## Ga2O3 (C2/m): adjusting the biaxial strain in the (010) plane to reach a given electronic permittivity

The task is to find the biaxial strain in the (010) plane at which Ga2O3 (C2/m) has an electronic permittivity of 3.81, to within 0.01, using calculations with r2SCAN in the unnamed code. For this task, the runs have been set up at -1.5, 0, +1.5 and +3 % and at no other settings.

We begin with a run at 0 %, which gives 3.77. This is too low, and from a single run we cannot tell which way to go, so we make a second run at +3 %. It gives 3.86.

Fitting a straight line through the last two runs, we expect the target at about +1.3 %, so the next run is at +1.5 %, the nearest possible setting. It gives 3.81. That is close enough to the target of 3.81, and the search stops after three runs.